## Dependence of the volume per atom of Li2TaNbO6 (R-3) on biaxial strain in the (0001) plane

Calculations with MACE-MPA-0 in MACE locate the biaxial strain in the (0001) plane that brings the volume per atom of Li2TaNbO6 (R-3) to 11.00 Å³, within 0.03 Å³. The runs are restricted to -1.5, 0, +1.5 and +3 %.

A first calculation at -1.5 % yields 10.82 Å³. The result is too low, and because stretching a crystal usually gives it more volume, the correction points toward +1.5 %. The run there gives 11.23 Å³.

A straight line through the last two runs reaches the target at about -0.2 %, and the nearest available setting, 0 %, gives 11.02 Å³. The target of 11.00 Å³ is thus met within the tolerance.

The runs described above are listed below in the order performed.

```
strain (%),volume per atom (Å³)
-1.5,10.82
1.5,11.23
0,11.02
```